For Al4Sb3As (Amm2), which share of Al replaced by In gives a density of 5.7 g/cm³ within 0.1 g/cm³? Calculations with PET-OMAD-S in UPET answer this. Results can be obtained only for 0, 25, 50, 75 and 100 %.

At 50 %, the first calculation gives 5.0 g/cm³. The result falls short. A second setting is needed to see the slope. At 100 % we get 5.7 g/cm³. The result is close enough to 5.7 g/cm³. The search ends here, after two runs.